## Finding a crystal with a given band gap among crystals that contain titanium

This search goes through 12 crystals that contain titanium to find one with a band gap of 3.236 eV, within 0.070 eV. Candidates are calculated one by one with LDA+U, using SIESTA 5.4.2. Before these calculations, the structures had been relaxed with PBEsol, which is a different method. The following table shows each candidate with its known mean atomic mass.

```
candidate,structure,mean atomic mass (u)
ZrTiO4,I4_1md,34
Hf3TiO8,Amm2,59
TiPbSeO2,Pmm2,73
Mg2TiSnO6,R3,31
Li4Ti2SiGeO10,P-4m2,21
ZrTiO4,Pmma,34
HfTiO4,Pmc2_1,48
Ti2AlAuO6,Pmm2,42
Sr2ZrTiO6,Pmm2,41
TiO2,I4_1/amd,27
MgTi2O5,Cmcm,25
BaTi2PbO6,I4mm,54
```

Earlier results for crystals that contain titanium show that those with a higher mean atomic mass mostly have a smaller band gap. This rule guides the choice of the next candidate.

The first candidate is HfTiO4. Its band gap comes out as 3.075 eV. The result is below the target. The next choice is a crystal with a lower mean atomic mass: Ti2AlAuO6, at 42 u. It gives 1.424 eV. For Ti2AlAuO6, the value went the wrong way, contrary to the rule of thumb. This shows that the mean atomic mass is not the only factor. We continue. To raise the result, we choose a lower mean atomic mass. The candidate Li4Ti2SiGeO10 (21 u) gives 3.769 eV. The result is above the target. The next choice is a crystal with a higher mean atomic mass: Mg2TiSnO6, at 31 u. It gives 3.228 eV. No further crystals need to be checked, because this result is within the tolerance. This crystal is the one that was looked for.